## Finding the pressure that gives Sr2ZrTiO6 (Amm2) the right density

To settle which pressure yields a density of 5.314 g/cm³ for Sr2ZrTiO6 (Amm2), within 0.010 g/cm³, a series of PBEsol calculations was run in VASP. Because runs can only be performed at 0, 2, 4 and 6 GPa, the question comes down to choosing among these settings.

The search begins at 0 GPa, where the result is 5.171 g/cm³. It is known that pressure raises the density. Since the value found so far is too low, the search shifts accordingly to 2 GPa, where the result is 5.243 g/cm³.

A straight line through the last two runs reaches the target at about 4.0 GPa. The nearest available setting is 4 GPa, which gives 5.310 g/cm³. This result is close enough to the target of 5.314 g/cm³, and the search stops.

Gathered in one place, the runs look like this, listed from first to last.

| pressure (GPa) | density (g/cm³) |
|---|---|
| 0 | 5.171 |
| 2 | 5.243 |
| 4 | 5.310 |